**Search over strain along [0001] under uniaxial stress for a chosen uniaxial stress of ZnO (wurtzite)**

A uniaxial stress of -1.34 GPa, within 0.30 GPa, is targeted for ZnO (wurtzite) by varying the strain along [0001] under uniaxial stress. All runs were made in UPET with PET-OMAD-S+D3(BJ). Only a fixed set of settings can be used for the runs, namely -2, -1, +1 and +2 %.

A first calculation was made at -2 %, giving -2.66 GPa. The value so far is too low. Since more stretching needs more tensile stress, the next run uses -1 %, which gives -1.45 GPa. That lies within the tolerance, and no further runs were needed.